This section determines the pressure at which ZnSn4S5 (I4/mmm) has a volume per atom of 22.4 Å³, within 0.1 Å³, using r2SCAN+rVV10 in VASP 6.6.1. Calculations can only be run at 0, 1.5, 3 and 4.5 GPa.

Starting at 0 GPa, the calculation yields 24.0 Å³. Because pressure lowers the volume per atom, a value that is too high calls for a move toward 1.5 GPa. The run there gives 23.1 Å³. Drawing a straight line through the last two results puts the target near 2.7 GPa, so the next run is at 3 GPa. It gives 22.4 Å³. After three runs, the setting 3 GPa gives 22.4 Å³, which meets the target.

In the table that follows, each run is given in the order in which it was performed.

```
pressure (GPa),volume per atom (Å³)
0,24.0
1.5,23.1
3,22.4
```